Strain along [001] under uniaxial stress as a means to set the density of FeW (Cmmm)

This section finds the strain along [001] under uniaxial stress at which FeW (Cmmm) has a density of 14.531 g/cm³, within 0.010 g/cm³. The runs use EAM in LAMMPS 22 Jul 2025. Values can be obtained at -2, -1, 0, +1 and +2 %, but not in between.

At 0 %, the first run gives 14.392 g/cm³. The next run uses -1 % and gives 14.465 g/cm³. This choice follows from the last result, which was too low, and from the fact that stretching a crystal usually lowers its density. By a linear estimate from the last two runs, the target lies at about -1.9 %. The next run is at -2 %, the closest setting. It gives 14.535 g/cm³. This is within the tolerance. The search ends here.